**Which of the crystals with the half-Heusler structure has the wanted Fermi velocity**

The aim is to find, among 13 crystals with the half-Heusler structure, one with a Fermi velocity of 4.859 ×10⁵ m/s, within 0.300 ×10⁵ m/s. Candidates are calculated one at a time with revPBE in FLEUR MaX-R8.1. Structures used here come from an earlier relaxation with PBEsol.

Known values of mean atomic mass for all candidates are as follows.

| candidate | mean atomic mass (u) |
|---|---|
| CoPtSi | 94 |
| TiPtSi | 90 |
| VNiSi | 46 |
| NiMoSi | 61 |
| MgInGe | 71 |
| CoMoSi | 61 |
| NiPtSi | 94 |
| PtIrSi | 138 |
| MnCoSe | 64 |
| ZnInGe | 84 |
| TaNiSi | 89 |
| MnCoS | 49 |
| InCdGe | 100 |

Guiding the choice here is a trend from earlier results for crystals with the half-Heusler structure, in which a higher mean atomic mass mostly comes with a higher Fermi velocity.

1. First, CoMoSi is calculated, giving 1.912 ×10⁵ m/s.
2. ZnInGe follows, as its mean atomic mass of 84 u is higher and the last result was too low. The result is 9.278 ×10⁵ m/s.
3. Using a straight line through the last two results, the target mean atomic mass is about 70 u. Among the remaining candidates MgInGe is closest, at 71 u, and yields 8.031 ×10⁵ m/s.
4. Too high. Next comes MnCoSe, whose mean atomic mass is lower at 64 u, and it gives 2.915 ×10⁵ m/s.

Across four runs, the search did not find the wanted crystal. Going by the results and the guiding rule, its mean atomic mass ought to be between 64 u and 71 u. None of the untried candidates is in that range. The closest result came from MnCoSe, at 2.915 ×10⁵ m/s.